Screening crystals that contain zinc for transverse speed of sound

The target is a transverse speed of sound of 3.39 km/s, within 0.07 km/s, among 11 crystals that contain zinc. Each candidate is calculated in turn with PBEsol, using the unnamed code.

From earlier calculations, the mean nearest-neighbour distance of every candidate is already known:

| candidate | structure | mean nearest-neighbour distance (Å) |
|---|---|---|
| ZnGaAgSe3 | Cm | 2.4379 |
| Mg2ZnHgTe2S2 | Fmm2 | 2.4840 |
| ZnO | rock salt | 2.1325 |
| Zn6TeSe3S2 | P2 | 2.4231 |
| TiZn2Ni2SiO8 | Imm2 | 1.8278 |
| ZnCdSe2 | P3m1 | 2.4910 |
| ZnNiAg2 | P4/mmm | 2.7152 |
| ZnAg2GeTe4 | I-4 | 2.6524 |
| ZrZn2 | cubic Laves | 2.7214 |
| Mg3ZnSn2O8 | R-3m | 2.0062 |
| ZnHg3Se4 | Cm | 2.5488 |

Among crystals that contain zinc, a larger mean nearest-neighbour distance has mostly gone with a lower transverse speed of sound in earlier results, and the search uses this to choose. Starting with TiZn2Ni2SiO8 gives 3.49 km/s. Since the result exceeds the target, Mg3ZnSn2O8 follows, its mean nearest-neighbour distance being larger at 2.0062 Å. The result is 3.42 km/s. This is the crystal the search was looking for, found after two runs.